### Searching crystals of space group C2/m that contain silicon for a wanted mean nearest-neighbour distance

We look for a crystal with a mean nearest-neighbour distance of 2.53 Å, within 0.03 Å. There are 13 crystals of space group C2/m that contain silicon to choose from. Each candidate is calculated on its own, with r2SCAN in VASP 6.6.1.

We already know the mean atomic mass of all candidates. The table gives it.

```json
[
  {"candidate": "HfSi3O8", "mean atomic mass (u)": 33},
  {"candidate": "CdSiO3", "mean atomic mass (u)": 38},
  {"candidate": "Co2NiRuSi8", "mean atomic mass (u)": 42},
  {"candidate": "Si2GePbO8", "mean atomic mass (u)": 39},
  {"candidate": "LaYSi2O7", "mean atomic mass (u)": 36},
  {"candidate": "Lu2Si2O7", "mean atomic mass (u)": 47},
  {"candidate": "SiO2", "mean atomic mass (u)": 20},
  {"candidate": "SiGePb2O8", "mean atomic mass (u)": 54},
  {"candidate": "SiGe2Sn3N6", "mean atomic mass (u)": 51},
  {"candidate": "HfTaSi4", "mean atomic mass (u)": 79},
  {"candidate": "Zn3SiGe2N6", "mean atomic mass (u)": 38},
  {"candidate": "La4SiO8", "mean atomic mass (u)": 55},
  {"candidate": "WSiGe", "mean atomic mass (u)": 95}
]
```

Earlier results for crystals of space group C2/m that contain silicon show a pattern. Those with a higher mean atomic mass mostly have a larger mean nearest-neighbour distance. This guides our choice.

Candidate 1 is CdSiO3. We get a mean nearest-neighbour distance of 1.81 Å. Too low. We move to a higher mean atomic mass and choose HfTaSi4, whose mean atomic mass is 79 u. The result is 2.52 Å. This value is close enough to 2.53 Å. We have found our crystal.